Target: a density of 4.902 g/cm³ for Zr2PtS6 (P-31m), within 0.009 g/cm³. Variable: biaxial strain in the (0001) plane. Method: rev-vdW-DF2 in Quantum ESPRESSO 7.5. Runs are available only at -1, 0, +1 and +2 %.

At 0 % the result is 4.834 g/cm³.

Stretching a crystal usually lowers its density. With the value too low, the next run uses -1 % and gives 4.897 g/cm³.

This meets the target of 4.902 g/cm³ within tolerance, so no further runs are needed.